The aim is to find, among 10 crystals of three elements, a crystal with a band gap of 3.667 eV, allowing 0.100 eV. Calculations with r2SCANh in VASP are done for one candidate after another. Structural relaxation had been carried out beforehand with HSE06, and these structures were used without change. The following table gives the mean atomic mass, already available for all candidates.

| candidate | mean atomic mass (u) |
|---|---|
| InAgSe2 (I-42d) | 95.2 |
| AgSbS2 (Pnma) | 73.4 |
| MgPbP2 (I-42d) | 73.4 |
| Sn2Bi2O7 (Fd-3m) | 69.8 |
| GePbTe2 (Pm) | 133.8 |
| HfSiO4 (F-43m) | 45.1 |
| Ge2Bi2O7 (Fd-3m) | 61.4 |
| Si2Bi2O7 (Fd-3m) | 53.3 |
| GePb3Te4 (R3m) | 150.6 |
| Pb2Bi2O7 (Fd-3m) | 85.9 |

Within crystals of three elements, earlier results link a higher mean atomic mass to a smaller band gap in most cases, which offers a guide for the search. We begin with AgSbS2, for which the calculation gives 1.981 eV. As the value is too low, the next candidate should have a lower mean atomic mass. For HfSiO4, with 45.1 u, the calculation gives 6.170 eV. The last two results, joined by a straight line, point to a mean atomic mass of about 62.0 u. We take Ge2Bi2O7, whose mean atomic mass of 61.4 u is closest, and obtain 3.725 eV. Since this result falls within the tolerance, this is the crystal that was sought, found after three runs.